For Ga2TeSe (single layer), the share of Te replaced by S is changed until the band gap is 1.64 eV, within 0.04 eV. All runs are done with r2SCAN in VASP. The crystal structures were relaxed beforehand with another method, PBE. Only the values 0, 33.3, 66.7 and 100 % can be sampled in the calculations.

At 66.7 %, the first run gives 2.39 eV.

The value is too high. A second run, at 0 %, is needed to see which way to go. It gives 1.63 eV.

The value is within the tolerance. No further runs are needed. The search took two runs.